This search covers 11 crystals that contain silver. The target minimum direct gap is 2.15 eV, within 0.07 eV. Candidates are calculated one after the other with rSCAN in GPAW 26.7.0. The crystal structures were relaxed beforehand with PBEsol, a different method. Known mean atomic mass of the candidates:

```json
[
  {"candidate": "K2InAgCl6", "structure": "Fm-3m", "mean atomic mass (u)": 51},
  {"candidate": "NaLu2AgO4", "structure": "I-4m2", "mean atomic mass (u)": 68},
  {"candidate": "Ag2O", "structure": "Pn-3m", "mean atomic mass (u)": 77},
  {"candidate": "NaAgCl2", "structure": "R-3m", "mean atomic mass (u)": 50},
  {"candidate": "AgAu3O2", "structure": "R-3m", "mean atomic mass (u)": 122},
  {"candidate": "Cs2InAgCl6", "structure": "Fm-3m", "mean atomic mass (u)": 70},
  {"candidate": "Ag4SO", "structure": "P-43m", "mean atomic mass (u)": 80},
  {"candidate": "Y3AgTeSeS3", "structure": "P-6", "mean atomic mass (u)": 75},
  {"candidate": "NaAgBr2", "structure": "R-3m", "mean atomic mass (u)": 73},
  {"candidate": "RhAgO2", "structure": "R-3m", "mean atomic mass (u)": 61},
  {"candidate": "NaAgF2", "structure": "R-3m", "mean atomic mass (u)": 42}
]
```

For crystals that contain silver, earlier results link mean atomic mass and minimum direct gap. A higher mean atomic mass mostly comes with a smaller minimum direct gap. The choice below follows this. First candidate: Ag4SO. Its minimum direct gap comes out at 1.14 eV. The last result is too low, so the search moves to a lower mean atomic mass. K2InAgCl6 (51 u) gives 1.38 eV. Too low. So the next candidate has a lower mean atomic mass. This is NaAgF2, at 42 u. Result: 2.17 eV. This crystal is the one sought. The search ends.